Among 10 crystals that contain tantalum, the aim is to find one with a band gap of 6.15 eV, within 0.10 eV, calculating one candidate at a time with G0W0@PBEsol in VASP 6.6.1. Prior to the calculations reported here, each structure was relaxed with LDA. For all candidates, the known mean atomic mass is given in the following table.

```
candidate         structure  mean atomic mass (u)
LiTaO3                  R3c                  47.2
Ca2TaAlO6              I4/m                  38.4
Ba2TaAlO6            P4/mmm                  57.9
TaAlO4                P-4m2                  45.3
TaVO5                    Pm                  44.6
TaAlPb2O6            P4/mmm                  71.8
YTaO4                 P-4m2                  55.6
Li2TaNbO6                R3                  38.4
NaTaO3     cubic perovskite                  50.4
ScTaO4                P-4m2                  48.3
```

Among crystals that contain tantalum, a higher mean atomic mass has mostly gone with a smaller band gap in earlier results, and the choice of candidates follows this. First, YTaO4 is calculated, giving a band gap of 3.87 eV. To bring the value up, the next candidate is Ca2TaAlO6, whose mean atomic mass is lower at 38.4 u. The result is 6.08 eV. Since the result is close enough to the target of 6.15 eV, this is the crystal sought, found after two runs.